This section searches for the strain along [100] under uniaxial stress that gives TiNbSi4 (F222) a uniaxial stress of 3.136 GPa, with a tolerance of 0.600 GPa. All runs use PBEsol, as implemented in VASP. Calculations are available only at -1.6, -0.8, +0.8 and +1.6 %.

We start at +1.6 %, which gives 5.388 GPa. So far the value is too high. The next setting, -0.8 %, is chosen on the side indicated by the fact that more stretching needs more tensile stress, and it gives -2.995 GPa.

Drawing a straight line through the last two results gives about +0.96 % for the target. We use +0.8 %, the nearest available setting, and obtain 2.742 GPa. This run is within the tolerance, and the search concludes after three runs.